## Screening crystals of space group P-4m2 by minimum optical phonon frequency

revPBE calculations in SIESTA, one candidate at a time, are used to find which of 8 crystals of space group P-4m2 has a minimum optical phonon frequency of 196.3 cm⁻¹ to within 4.0 cm⁻¹. Each candidate's mean nearest-neighbour distance is already known from earlier calculations, as listed below.

```
candidate,mean nearest-neighbour distance (Å)
AlBP2,2.1411
GaBP2,2.1419
InBP2,2.2102
InBN2,1.8058
Al2PN,2.0886
ScInN2,2.1471
InAlN2,2.0035
Ge3C,2.2214
```

For crystals of space group P-4m2, earlier results link mean nearest-neighbour distance and minimum optical phonon frequency: where the mean nearest-neighbour distance is larger, the minimum optical phonon frequency is mostly lower. This sets the order of the search. Run 1, InBP2: 117.6 cm⁻¹. Below target. Next is InAlN2, with a smaller mean nearest-neighbour distance of 2.0035 Å: 194.6 cm⁻¹. That is within the tolerance around the target of 196.3 cm⁻¹, so this crystal is the answer. The search took two runs.